**A crystal with a chosen electron affinity from among single layers that contain tellurium**

This search covers 15 single layers that contain tellurium and targets an electron affinity of 4.166 eV within 0.050 eV. The electron affinity is calculated for each candidate in turn, with PBEsol in GPAW. Earlier calculations provide the following band gaps for the candidates.

```
candidate      band gap (eV)
Sc2Sb4Te9               0.73
KSbTeSe                 0.60
Al7GaTe4Se4             1.42
Bi6Te6SeS2              0.85
As2Te2Se                0.88
Bi2Sb4Te9               0.69
BiSbTeS2                1.12
Bi3SbTeSe5              0.68
W3MoTe8                 1.19
BaIn2Te4                0.57
GaBi3Te6                0.34
GeSnSb4Te6Se2           0.50
Y2Sb4Te9                0.99
BiSbTeSeS               0.97
Bi4Sb2Te6S3             0.70
```

Among single layers that contain tellurium, a larger band gap has mostly gone with a smaller electron affinity in earlier results. We use this to pick candidates.

W3MoTe8 comes first, and its electron affinity is 3.619 eV. The value is too low, and Bi6Te6SeS2, having a smaller band gap of 0.85 eV, is therefore examined. It gives 4.570 eV. Drawing a straight line through the latest two results gives a band gap of about 0.99 eV. We calculate Y2Sb4Te9 (0.99 eV) and obtain 4.201 eV. This crystal fits the search, and no further candidates need to be checked.